# Search over pressure for a target band gap of TiO2 (I4_1/amd)

The question here is at which pressure the band gap of TiO2 (I4_1/amd) comes within 0.004 eV of 3.490 eV. I answered it with G0W0@PBE calculations in VASP 6.6.1. Before the calculations, the crystal structures had been relaxed with PBEsol. I can only run the calculation at the following settings: 0, 3, 6, 9 and 12 GPa.

The first run, at 0 GPa, gives 3.578 eV.

My first run used a setting at one end of the range, and its value came out too high. That leaves only the settings on one side, so I ran 6 GPa next. It gives 3.549 eV.

The last step went the right way but not far enough, so I ran 12 GPa, further on. It gives 3.489 eV.

With this result the search is finished, after three runs in total.

Between the runs, an interpolation puts exactly 3.490 eV at about 11.90 GPa.